Calculations with PET-OMAD-S+D3(BJ) in UPET were used to determine the pressure for which Mo2TeSe2S (P3m1) reaches a maximum zone-centre phonon frequency without LO shift of 436.5 cm⁻¹, within 1.0 cm⁻¹. Calculations are available only at 0, 2, 4, 6 and 8 GPa, so the answer is limited to these settings.

A first calculation at 4 GPa yields 434.0 cm⁻¹. This is too low, and since one run does not show which way to go, we made a second run at 6 GPa, which gives 440.7 cm⁻¹. The search ends without a match. The settings 4 GPa and 6 GPa are neighbours, and the target of 436.5 cm⁻¹ falls between their results, yet both miss the tolerance. The closest result, 434.0 cm⁻¹, comes from 4 GPa. Interpolating linearly between the two suggests about 4.7 GPa.